### Finding a target volume per atom among crystals of space group P4mm that contain silver

Using PBE in Quantum ESPRESSO, I compute the volume per atom of one candidate after another among 13 crystals of space group P4mm that contain silver until one is at 14.906 Å³ to within 0.400 Å³.

The table below gives the mean atomic mass of each candidate, which I already had.

```json
[
  {"candidate": "TiAgRuW", "mean atomic mass (u)": 110},
  {"candidate": "Co2NiAg", "mean atomic mass (u)": 71},
  {"candidate": "Hf2CdAg", "mean atomic mass (u)": 144},
  {"candidate": "CoCu2Ag3", "mean atomic mass (u)": 85},
  {"candidate": "TiCoNiAg", "mean atomic mass (u)": 68},
  {"candidate": "BaYCuAgO5", "mean atomic mass (u)": 53},
  {"candidate": "MnGaNiAg", "mean atomic mass (u)": 73},
  {"candidate": "Al3FeNi3Ag", "mean atomic mass (u)": 53},
  {"candidate": "TiAlCoAg", "mean atomic mass (u)": 60},
  {"candidate": "In2Ag2IBr2Cl", "mean atomic mass (u)": 96},
  {"candidate": "Ti7Al4Ag3", "mean atomic mass (u)": 55},
  {"candidate": "InAg", "mean atomic mass (u)": 111},
  {"candidate": "SrYCuAgO5", "mean atomic mass (u)": 48}
]
```

For crystals of space group P4mm that contain silver, earlier results suggest that when the mean atomic mass is higher, the volume per atom is mostly larger as well. That guides my next pick.

For Co2NiAg, the first candidate, the result is 12.654 Å³.

To bring the value up I chose MnGaNiAg, whose mean atomic mass of 73 u is higher. Its result is 14.224 Å³.

Too low. I moved to CoCu2Ag3, whose mean atomic mass is higher (85 u), and got 14.721 Å³.

Good enough: this crystal meets the target, and it took three runs.